Using the strain along [11-20] under uniaxial stress to bring the uniaxial stress of BN (P6_3/mmc) to a chosen value

What we set out to find was the strain along [11-20] under uniaxial stress that brought the uniaxial stress of BN (P6_3/mmc) to −22.9 GPa within 2.0 GPa, using LDA calculations in GPAW. Only the settings -2.4, -1.2, +1.2 and +2.4 % are admissible for the calculations.

Our first try was at +1.2 %, which came out at 10.3 GPa. At this point the value was too high. We knew that more stretching needs more tensile stress, so we moved to −2.4 %, which gave −22.3 GPa. This result was close enough to the target of −22.9 GPa, and the search ended after two runs.